Linear thermal expansion coefficient at 300 K of crystals of the CsCl type: locating a target value

Search among 12 crystals of the CsCl type for a linear thermal expansion coefficient at 300 K of 12.2 ×10⁻⁶/K, within 0.5 ×10⁻⁶/K. Each candidate is calculated separately with LDA, using VASP. For each candidate, the shear modulus is already available from previous calculations:

| candidate | shear modulus (GPa) |
|---|---|
| AlNi | 83 |
| VMo | 82 |
| CaTl | 24 |
| YAg | 33 |
| YTl | 21 |
| MgHg | 16 |
| CaHg | 26 |
| AlIr | 102 |
| BePd | 75 |
| AlCo | 123 |
| MgRh | 67 |
| AlRu | 120 |

In earlier results for crystals of the CsCl type, the shear modulus and the linear thermal expansion coefficient at 300 K mostly move in opposite directions: a higher shear modulus, a smaller linear thermal expansion coefficient at 300 K. This trend guides the search among the candidates.

The search begins with VMo, which gives 6.1 ×10⁻⁶/K. The value is below the target. The next candidate, YAg, has a lower shear modulus of 33 GPa and yields 12.4 ×10⁻⁶/K. This crystal meets the target 12.2 ×10⁻⁶/K within the tolerance, so it is the one sought. The search ends after two runs.